The goal is to find, among 10 crystals of three elements, one with a minimum optical phonon frequency of 142.4 cm⁻¹ ± 5.0 cm⁻¹. Each candidate is calculated with PBEsol in the unnamed code. Earlier calculations give the following values of bulk modulus for the candidates.

| candidate | structure | bulk modulus (GPa) |
|---|---|---|
| Ti3Al2Mo | P-3m1 | 146.7 |
| Ca3InO | Pm-3m | 53.0 |
| TiAl4Cu | I4/mmm | 82.6 |
| KLuTe2 | R-3m | 31.2 |
| VSiC2 | R3m | 212.5 |
| Al3Ni2Rh | P4/mmm | 185.1 |
| Al4CuW | I4/mmm | 115.9 |
| TiVC | P4/nmm | 220.1 |
| ZrTi2C | Cmmm | 131.1 |
| Zr3CN2 | P-3m1 | 256.6 |

The choice of candidate follows a trend seen in earlier results for crystals of three elements: a higher bulk modulus mostly comes with a higher minimum optical phonon frequency.

For Ca3InO, the first candidate, the calculated minimum optical phonon frequency is 110.4 cm⁻¹. That is too low, so a crystal with a higher bulk modulus comes next: TiAl4Cu, with a bulk modulus of 82.6 GPa. It gives 24.0 cm⁻¹. The result for TiAl4Cu moved away from the target, against the rule of thumb, so the bulk modulus is not all that counts. Since the value is too low, we choose Zr3CN2, whose bulk modulus is higher at 256.6 GPa. The result is 140.8 cm⁻¹. This is the crystal the search was looking for.